A value of the biaxial strain in the (001) plane is sought for which BP (zinc blende) has a minimum direct gap of 2.833 eV, within 0.030 eV. The minimum direct gap is calculated with GFN1-xTB using tblite. No settings other than 0, +0.75, +1.5 and +2.25 % are available for runs.

The first run, at 0 %, gives 3.184 eV. The first run was made at an extreme of the available settings, and the value obtained was too high. Only the settings on one side therefore remain, and +0.75 % is taken next. It gives 3.046 eV. A straight line through the last two runs reaches the target at about +1.91 %. The nearest available setting, +2.25 %, gives 2.787 eV. As the target is enclosed by the runs at +0.75 % and +2.25 %, the intermediate setting +1.5 % is chosen. It gives 2.915 eV. Although the target of 2.833 eV lies between the results for the adjacent settings +1.5 % and +2.25 %, both results are outside the tolerance, and the search is closed without a match. The closest value, 2.787 eV, is obtained at +2.25 %. Interpolating linearly between the two results gives about +1.98 % for the target.

A complete record of the runs, arranged in the order of execution, is given in the table below.

\begin{tabular}{lr}
\hline
strain (\%) & minimum direct gap (eV) \\
\hline
0 & 3.184 \\
0.75 & 3.046 \\
2.25 & 2.787 \\
1.5 & 2.915 \\
\hline
\end{tabular}